At what biaxial strain in the (001) plane does Na9Ga4 (Cmcm) reach a mean nearest-neighbour distance of 2.9589 Å, to within 0.0020 Å? I run PET-OMat-S calculations in UPET 0.3.1 to answer that. The available runs cover -4.5, -3, -1.5 and 0 %, with nothing in between.

Starting at 0 %, I get a value of 2.9746 Å. At this point the result is too high, and stretching a crystal usually moves its atoms apart. That points to -3 %, and the run there gives 2.9593 Å. That meets the target: at -3 % the value is 2.9593 Å, after two runs in all.